The task: find, among 9 crystals that contain aluminium, a crystal whose band gap comes within 0.100 eV of 1.463 eV. The unnamed code computes one candidate after the other with r2SCAN+D4.

From earlier calculations, the volume per atom of each candidate is known. The values are as follows.

```
candidate,structure,volume per atom (Å³)
AlGa2Cd3Bi3Te3,Cm,33.2
MgAl2O4,Imma,9.2
Na2Al3AgO6,C2/m,9.8
AlGa4InN6,R3,11.7
Al2In3Sb5,I-4m2,32.4
GaAlN2,P3m1,10.8
Al4CN2O,I-42m,10.7
Al2GaInS6,R3,18.4
Al2PN,Pmn2_1,14.5
```

Among crystals that contain aluminium, a larger volume per atom mostly goes with a smaller band gap, according to earlier results. The search uses this to pick its next candidate. The search starts with MgAl2O4. Its band gap is 5.718 eV. That is too high, so we pick a crystal with a larger volume per atom: AlGa2Cd3Bi3Te3, with 33.2 Å³. It gives 0.000 eV. To raise the value, we try Al2In3Sb5, with a volume per atom of 32.4 Å³, which is smaller. It returns 0.766 eV. That is too low, so we pick a crystal with a smaller volume per atom: Al2GaInS6, with 18.4 Å³. It gives 2.266 eV. Here the trail runs out. To reach 1.463 eV, the crystal should have a volume per atom between 18.4 Å³ and 32.4 Å³, judging by the results so far and the rule that steers the search. None of the remaining candidates lies in that range. The nearest result comes from Al2In3Sb5, which reaches 0.766 eV.